A target Drude plasma energy among crystals of space group P4mm

Which of the 10 crystals of space group P4mm has a Drude plasma energy of 5.52 eV, within 0.08 eV, is found by calculating candidates in turn with PBE in VASP 6.6.1. For each candidate, the Fermi velocity is already available from previous calculations:

```
candidate,mean Fermi velocity (×10⁵ m/s)
FePdRh2,2.750
TiAlCoCu,2.810
FeCo2Pd,3.345
NiAgRu2,3.174
TaAlCoRh,4.078
CoNiCuPt,2.979
MnFe2Ni,2.684
TiCoCuRu,2.190
CrFe2Ni,3.163
PtRhIr2,4.664
```

In earlier results for crystals of space group P4mm, the Fermi velocity and the Drude plasma energy mostly rise together: a higher Fermi velocity, a higher Drude plasma energy. This trend guides the search among the candidates.

FeCo2Pd is calculated first and gives 6.04 eV. The value is above the target. The next candidate, CoNiCuPt, has a lower Fermi velocity of 2.979 ×10⁵ m/s and yields 5.59 eV. The tolerance is met, and the search ends with this crystal.